The question is at what thickness of a film with (11-20) faces the work function of HfMoCN (P3m1) equals 3.70 eV, give or take 0.01 eV. Each run is an LDA calculation in SIESTA. The crystal structures were relaxed beforehand with PBEsol. Calculations can be done at 4.5, 5.9, 7.4 and 8.9 Å and at no other setting.

The first run, at 7.4 Å, gives 3.90 eV. The value is above the target. To see which way the setting acts, we try 5.9 Å and get 3.81 eV. Closer, but not there yet. We continue to 4.5 Å and get 3.70 eV. That is within the tolerance, so the search stops here.

All runs described above, in the order they were made:

| thickness (Å) | work function (eV) |
|---|---|
| 7.4 | 3.90 |
| 5.9 | 3.81 |
| 4.5 | 3.70 |